Among 11 crystals that contain copper, one with a formation energy of -0.20 eV/atom within 0.04 eV/atom is sought. Candidates are calculated one after another using PET-OMAD-S in UPET. The volume per atom of every candidate is known from earlier calculations and is given in the following table.

| candidate | structure | volume per atom (Å³) |
|---|---|---|
| CuPt3 | P-6m2 | 14.267 |
| Cu3Se2 | P-42_1m | 16.789 |
| InCu | P4/mmm | 16.647 |
| YCu5 | P6/mmm | 14.286 |
| LaCu | CsCl type | 22.890 |
| Cu3AuSn4 | C2/m | 19.309 |
| NaSc2CuTe4 | P4/mmm | 24.675 |
| Li6GaCu | P-6m2 | 15.448 |
| HfCu | R-3m | 17.063 |
| ScCuTeS | Pmm2 | 20.731 |
| CuAg2Sn | Pmm2 | 16.753 |

Earlier results for crystals that contain copper show that those with a larger volume per atom mostly have a lower formation energy. This trend guides the choice of candidates.

Calculated first, CuPt3 has a formation energy of -0.05 eV/atom. This is too high, so a crystal with a larger volume per atom is taken next: Li6GaCu, whose volume per atom is 15.448 Å³. It gives -0.07 eV/atom. Joining the two latest results by a straight line gives a volume per atom of roughly 23.125 Å³ for the target. Among those left, LaCu (22.890 Å³) is nearest, and its result is -0.21 eV/atom. This crystal is therefore the one sought, and the search ends.